Using UPET and PET-MAD-S 1.6, a series of runs was performed on AlGaIn2O6 (R3) to locate the biaxial strain in the (0001) plane at which its density equals 6.88 g/cm³ within 0.01 g/cm³. The available settings are limited to -3, -2, -1 and 0 %.

At -2 %, the initial calculation yields 6.79 g/cm³. The result up to this point is too low. Given that stretching a crystal usually lowers its density, the setting -3 % is taken next, and it gives 6.88 g/cm³. The result is within the tolerance, so no further runs are needed. The search required two runs in total.